### Finding the biaxial strain in the (0001) plane that gives ScCu3Se3 (R-3) its target minimum direct gap

The question for ScCu3Se3 (R-3) is at which biaxial strain in the (0001) plane its minimum direct gap reaches 2.35 eV, within 0.02 eV. We are answering it with PBE0 calculations in VASP 6.6.1. For the geometry, we relied on structures relaxed earlier with r2SCAN. For now, the set of settings we can run is limited to -1.5, 0, +1.5 and +3 %.

Starting from +1.5 %, we get 2.66 eV. Since the value is too high and one run can't show the direction, we checked -1.5 % as well, which gives 2.34 eV. This meets the target of 2.35 eV within the tolerance, and the search is finished.